Searching among films that contain sulfur for a given ionisation energy

Which of 12 films that contain sulfur has an ionisation energy of 4.63 eV, to within 0.06 eV? To answer this, the ionisation energy is calculated for one candidate at a time, with HSE06 in the unnamed code. The geometries were not relaxed with the method used here but beforehand with r2SCAN.

The following table shows the band gap of the candidates, as found in earlier calculations.

| candidate | crystal structure | film | band gap (eV) |
|---|---|---|---|
| Zn3Hg2SeS4(11-20) | R3m | 5.9 Å | 2.65 |
| Hg3TeS2(11-20) | P3m1 | 6.6 Å | 1.55 |
| InBiS2(010) | P2_1/m | 11.1 Å | 0.90 |
| CsCrS2(11-20) | R-3m | 7.3 Å | 1.55 |
| BaTiAg2S4(010) | I222 | 10.5 Å | 1.75 |
| Cu2GeS3(010) | Imm2 | 5.5 Å | 0.94 |
| Ga4CdBi4S(010) | R3m | 6.6 Å | 0.69 |
| HgGeS(11-20) | P3m1 | 7.1 Å | 1.53 |
| ZnHg2TeS2(100) | Imm2 | 4.3 Å | 2.51 |
| KYS2(11-20) | R-3m | 8.1 Å | 3.50 |
| In4CdSb4S(11-20) | R3m | 6.8 Å | 0.95 |
| CuSiAsS(11-20) | R3m | 7.5 Å | 1.25 |

Within films that contain sulfur, earlier calculations suggest that a larger band gap usually comes with a higher ionisation energy. That tendency guides which candidate is tried next. The search begins with KYS2(11-20), for which the calculation gives 5.30 eV. The result is above the target. We therefore move to a smaller band gap and take Zn3Hg2SeS4(11-20) (2.65 eV), which gives 6.50 eV. The result for Zn3Hg2SeS4(11-20) moved away from the target, against the rule of thumb, so band gap is not all that counts. The search goes on. Since the value exceeds the target, the next candidate should have a smaller band gap. This is InBiS2(010), at 0.90 eV, which yields 5.43 eV. Since the value exceeds the target, the next candidate should have a smaller band gap. This is Ga4CdBi4S(010), at 0.69 eV, which yields 4.65 eV. Since this agrees with 4.63 eV, the crystal sought has been found, after four runs.